We searched 10 crystals with the rock-salt structure for a crystal whose density of states near the Fermi level equals 0.149 states/eV per atom to within 0.020 states/eV per atom, calculating one candidate at a time with LDA in Elk. These calculations were performed on structures previously relaxed with r2SCAN.

For all candidates, the mean atomic mass had been determined previously. The values are listed below.

| candidate | mean atomic mass (u) |
|---|---|
| YTe | 108 |
| GaSe | 74 |
| CdO | 64 |
| NiSb | 90 |
| ScS | 39 |
| YS | 60 |
| TiN | 31 |
| ScN | 29 |
| YSe | 84 |
| TaC | 96 |

Among crystals with the rock-salt structure, earlier results showed that the density of states near the Fermi level was mostly higher where the mean atomic mass was higher, and candidates were chosen accordingly.

Starting with YS, we obtained 0.462 states/eV per atom.

As the last result was too high, the search moved to a lower mean atomic mass and took TiN (31 u), giving 0.416 states/eV per atom.

The next candidate, ScN, was chosen for its lower mean atomic mass of 29 u, because the previous value was too high. It gave 0.029 states/eV per atom.

No further candidate was calculated. Taken together, the results and the search rule indicated mean atomic mass between 29 u and 31 u for the wanted crystal, yet no untried candidate had a value there. Of all the results, that of ScN came closest, with 0.029 states/eV per atom.